This search covers 9 crystals of space group F-43m. The target is a maximum zone-centre phonon frequency without LO shift of 245.7 cm⁻¹, within 9.0 cm⁻¹. We run PBEsol in CP2K for one candidate at a time. For each candidate, the mean nearest-neighbour distance is known from earlier work. Here are the values.

| candidate | mean nearest-neighbour distance (Å) |
|---|---|
| LiCdAuSn | 2.92 |
| Li2InCd | 2.89 |
| Ge7Sn8C | 2.56 |
| InCuAgPd | 2.74 |
| AlCuAgPd | 2.65 |
| CsLiCrO4 | 1.93 |
| Cd2AgSn | 3.06 |
| LiCdPdSn | 2.85 |
| Li2CdPt | 2.73 |

Which candidate comes next? For crystals of space group F-43m, earlier results help. A larger mean nearest-neighbour distance there mostly means a lower maximum zone-centre phonon frequency without LO shift. The first candidate is AlCuAgPd. The calculation gives 258.9 cm⁻¹. The value is above the target. So the next crystal should have a larger mean nearest-neighbour distance. Li2CdPt has 2.73 Å, and it gives 376.1 cm⁻¹. For Li2CdPt, the value went the wrong way. The rule of thumb does not hold here. The mean nearest-neighbour distance is not the only factor. The search goes on. Next is LiCdAuSn, whose mean nearest-neighbour distance of 2.92 Å is larger. Its result is 246.6 cm⁻¹. This meets the target: LiCdAuSn gives 246.6 cm⁻¹. The search took three runs.